A band gap of 2.83 eV, within 0.10 eV, is sought among 10 crystals of space group C2/m. For this purpose, the candidates are calculated individually with GPAW 26.7.0 at the WC level. The geometries were not relaxed in these calculations but had been optimized earlier with PBEsol. The mean atomic mass of each candidate is already known and is listed in the following table.

```
candidate,mean atomic mass (u)
SbTeSe,109
Ta8Nb2Ge5,133
ZrSi3O8,25
HfTiSn2O8,49
ScInO3,42
Pt2Te3Se,142
BiSbTe2Se2,124
MgHgTe10,125
Ta8Nb2C5,113
GeSe4C,67
```

Earlier results for crystals of space group C2/m show that those with a higher mean atomic mass mostly have a smaller band gap. This was used to guide the choice of candidates. The calculation for GeSe4C, chosen as the first candidate, gives 0.29 eV. As the value falls short of the target, a candidate with a lower mean atomic mass is chosen, namely ZrSi3O8 (25 u), which yields 2.80 eV. This is within the tolerance of the target, 2.83 eV, and this crystal is therefore identified as the one sought. The search ended after two runs.